### Selecting a crystal from films with (0001) faces by its work function

We search 9 films with (0001) faces for a crystal with a work function of 4.311 eV, accepting deviations up to 0.070 eV. Each candidate is calculated separately with PBE in Quantum ESPRESSO 7.5. For each candidate, the mean nearest-neighbour distance is already known from previous calculations, as the table shows.

```
candidate    crystal structure                    film  mean nearest-neighbour distance (Å)
Zr(0001)                   hcp                  15.5 Å                                 3.10
Fe2O3(0001)               R-3c                   8.9 Å                                 1.87
La3Y(0001)            P6_3/mmc                  12.0 Å                                 3.57
LiMg2(0001)           P6_3/mmc                   7.6 Å                                 3.10
La(0001)              P6_3/mmc                  21.2 Å                                 3.65
Ru(0001)                   hcp                  17.2 Å                                 2.63
Li(0001)                   hcp                   5.1 Å                                 2.92
ZnPd3(0001)           P6_3/mmc                   4.5 Å                                 2.68
GaBP2(0001)                  –  13 Å, B at the surface                                 2.26
```

Among films with (0001) faces, a larger mean nearest-neighbour distance has in earlier results mostly gone together with a smaller work function. The search uses this to decide which candidate to try.

We begin with La3Y(0001), and the calculation gives 3.208 eV.

Since the result lies below the target, we turn to a crystal with a smaller mean nearest-neighbour distance, namely Ru(0001) at 2.63 Å. It gives 4.973 eV.

The straight line through the last two results hits the target near 2.98 Å in mean nearest-neighbour distance. Of the crystals left, Li(0001) is nearest, with 2.92 Å. It comes out at 3.366 eV.

By a straight line through the last two results, the target lies near a mean nearest-neighbour distance of 2.75 Å. ZnPd3(0001) comes closest among the rest (2.68 Å) and gives 4.924 eV.

In total, four runs were carried out, and the search ends without locating the wanted crystal. From the trend in the results and the guiding rule, its mean nearest-neighbour distance ought to lie between 2.68 Å and 2.92 Å, but the remaining candidates all fall outside this window. The nearest value found belongs to ZnPd3(0001) and amounts to 4.924 eV.